Which of 13 crystals of space group Imm2 that contain phosphorus has a minimum optical phonon frequency of 90.79 cm⁻¹, within a tolerance of 2.00 cm⁻¹? To answer this, the minimum optical phonon frequency of individual candidates is calculated in turn with r2SCAN in the unnamed code. The following table lists the mean nearest-neighbour distance of the candidates, taken from earlier calculations.

| candidate | mean nearest-neighbour distance (Å) |
|---|---|
| GaIn2P3 | 2.43 |
| Al5AsP4 | 2.38 |
| Ga5AsP4 | 2.37 |
| GaIn4Sb2P3 | 2.60 |
| Al2Ga3P5 | 2.36 |
| In3Sb2P | 2.66 |
| Ga3Sb2P | 2.46 |
| In5AsP4 | 2.56 |
| GaIn4Bi2P3 | 2.63 |
| In3As2P | 2.59 |
| AlGa2SbP2 | 2.43 |
| Al2Ga2InP5 | 2.39 |
| Al3As2P | 2.40 |

Among crystals of space group Imm2 that contain phosphorus, a larger mean nearest-neighbour distance has generally been found to accompany a lower minimum optical phonon frequency in earlier results. The selection of candidates is guided accordingly.

Starting with GaIn4Sb2P3, the calculated minimum optical phonon frequency is 33.68 cm⁻¹. To raise the result, a candidate with a smaller mean nearest-neighbour distance is selected, namely Al2Ga3P5 (2.36 Å). It yields 89.48 cm⁻¹. The deviation from the target lies within the tolerance. This crystal is accordingly the one sought, found after two runs.